### Screening of films that contain gallium for a target value of electron affinity

Among 13 films that contain gallium, a crystal with an electron affinity of 4.381 eV ± 0.050 eV is sought. Candidates are calculated one after another using the unnamed plane-wave code at the r2SCAN level. The geometries were taken from an earlier relaxation with PBE. For each candidate, the band gap has been obtained in earlier calculations. These values are listed here.

```
candidate,crystal structure,film,band gap (eV)
ScAlGaN3(010),C2/c,4.6 Å,1.08
Ga3InSb4(11-20),R3m,11.2 Å,0.69
Al2Ga3SbAs4(010),Imm2,8.3 Å,1.10
AlGa5N6(10-10),P31m,14.4 Å,2.35
LiGaTe2(11-20),R3m,19.8 Å,0.57
AlGa2In2As5(11-20),R3m,4.2 Å,1.94
Ga3InN4(010),Cm,6.6 Å,1.47
Al2Ga2SbAs3(11-20),R3m,8.3 Å,1.25
GaInO3(001),C2/m,11.9 Å,0.90
GaIn2As2N(100),Imm2,7.8 Å,0.99
AlGaIn3As3N2(010),Cm,5.8 Å,0.83
AlGaIn3Sb3N2(010),Cm,8.0 Å,0.60
GaIn4As5(100),Imm2,8.6 Å,1.14
```

Among films that contain gallium, a larger band gap has mostly been found together with a smaller electron affinity in earlier results, and the search is guided accordingly.

Starting with GaIn4As5(100), a value of 4.029 eV was obtained. As the last result is too low, AlGaIn3As3N2(010), with a smaller band gap (0.83 eV), was calculated next and gave 4.343 eV. The target is met by AlGaIn3As3N2(010), at 4.343 eV. The search required two runs.